**Selecting among films with (10-10) faces by surface energy**

Which of 12 films with (10-10) faces has a surface energy of 0.28 J/m², within 0.05 J/m²? The surface energy is calculated for one candidate at a time with CHGNet 0.3.0 in the chgnet package.

The following table gives the mean nearest-neighbour distance of the candidates. The values come from earlier calculations.

```
candidate           crystal structure    film  mean nearest-neighbour distance (Å)
Mg4PBr5(10-10)                  P-62m   6.8 Å                               2.5669
Al2GaB3P3N3(10-10)               P31m   9.6 Å                               1.7383
ZnS(10-10)                     P6_3mc   7.8 Å                               2.2627
Co2PdSi6(10-10)                 P-3m1   6.5 Å                               2.3013
Fe2Si(10-10)                    P-3m1   6.8 Å                               2.3323
FeSe(10-10)                 NiAs type   9.9 Å                               2.5046
VP(10-10)                   NiAs type  10.9 Å                               2.3565
Mg6Te2SeS3(10-10)                P31m  19.2 Å                               2.5087
ZrTi2C3(10-10)                  P-3m1   5.5 Å                               2.0409
AlN(10-10)                   P6_3/mmc   5.7 Å                               1.8708
Ta2N(10-10)                     P-31m   9.1 Å                               2.1177
ZrHfN2(10-10)                    R-3m   5.5 Å                               2.1163
```

Among films with (10-10) faces, a larger mean nearest-neighbour distance has in earlier results mostly gone together with a lower surface energy. The search draws on this tendency.

Starting with ZrHfN2(10-10), we obtain 1.30 J/m². The result exceeds the target. We therefore turn to FeSe(10-10), whose mean nearest-neighbour distance of 2.5046 Å is larger. Its value is 0.34 J/m². The straight line through the previous two results points to a mean nearest-neighbour distance of about 2.5289 Å. The nearest candidate left is Mg6Te2SeS3(10-10), whose mean nearest-neighbour distance is 2.5087 Å. The result is 0.29 J/m². The tolerance is satisfied. The search ends with this crystal.